## Crystals of three elements: finding a match for a target minimum direct gap

Out of 11 crystals of three elements, which one has a minimum direct gap of 1.4 eV, within 0.1 eV? We calculate minimum direct gap one candidate at a time with LDA in Quantum ESPRESSO. The geometries come from an earlier relaxation with PBE.

We already have the mean atomic mass for every candidate, listed below.

\begin{tabular}{lrr}
\hline
candidate & structure & mean atomic mass (u) \\
\hline
AgGaS2 & I-42d & 60.4 \\
ZrSO & P2\_13 & 46.4 \\
Rb2PdC2 & P-3m1 & 60.3 \\
HgPb4S5 & I-4m2 & 119.0 \\
ZnCdTe2 & P3m1 & 108.2 \\
NaIO4 & I4\_1/a & 35.6 \\
Al2GaP3 & Imm2 & 36.1 \\
InCuO2 & P6\_3/mmc & 52.6 \\
ScGaN2 & P3m1 & 35.7 \\
HfSiC2 & P3m1 & 57.6 \\
ScIn3O6 & R3 & 48.5 \\
\hline
\end{tabular}

Looking at earlier results for crystals of three elements, we see that a higher mean atomic mass usually comes with a smaller minimum direct gap. That tells us where to look.

1. We begin with ZnCdTe2 and get a minimum direct gap of 0.4 eV.
2. This is too low. A crystal with a lower mean atomic mass is next. This is AgGaS2, with a mean atomic mass of 60.4 u. It gives 0.6 eV.
3. Too low. Next is NaIO4, whose mean atomic mass is lower at 35.6 u, and it gives 1.8 eV.
4. From a straight line through the last two results, the target sits at about 43.9 u in mean atomic mass. Nearest of the remaining candidates is ZrSO (46.4 u), which gives 3.0 eV.
5. So ZrSO took us further from the target, even though mean atomic mass said otherwise. Mean atomic mass is only a rough guide, and the search continues. Since the result is above the target, we pick Rb2PdC2 with its higher mean atomic mass of 60.3 u. That gives 1.5 eV.

This one meets the target of 1.4 eV within the tolerance, which makes it the crystal we were after.